The search covers 14 crystals that contain tin, with an estimated Vickers hardness of 6.97 GPa, within 0.50 GPa, as the aim. One candidate at a time is calculated with PET-OMAD-S in UPET 0.3.1. Earlier calculations supply the volume per atom of the candidates, which the table below collects.

| candidate | structure | volume per atom (Å³) |
|---|---|---|
| Si22GeSn | P1 | 20.617 |
| GeSn5N8 | F-43m | 12.636 |
| Si3Ge3Sn2 | Pm | 24.381 |
| GeSn2C | P3m1 | 21.597 |
| Si2GeSn | P-4m2 | 23.959 |
| Ge7Sn | Pmn2_1 | 24.204 |
| Ge5Sn7 | P3m1 | 29.578 |
| Si3GeSn2 | Imm2 | 24.857 |
| SiGe3Sn2 | Imm2 | 26.012 |
| Ge2SnN4 | R3m | 11.059 |
| SiGe4Sn3 | P-43m | 26.508 |
| Si3GeSn2 | P3m1 | 24.601 |
| Si3Ge4Sn2C | Imm2 | 21.159 |
| Si5Ge4Sn3 | P3m1 | 24.172 |

Among crystals that contain tin, a larger volume per atom has mostly come with a lower estimated Vickers hardness in earlier results, which guides the selection.

The calculation for Si5Ge4Sn3, taken first, yields 4.78 GPa.

Since the result is too low, Si3Ge4Sn2C is taken next, with its smaller volume per atom of 21.159 Å³. It gives 4.02 GPa.

For Si3Ge4Sn2C, the result departs from the target despite the rule of thumb. The volume per atom is evidently not the only factor, and the search proceeds. Since the result is too low, Si22GeSn is taken next, with its smaller volume per atom of 20.617 Å³. It gives 7.05 GPa.

This crystal matches the target, and the search ends here.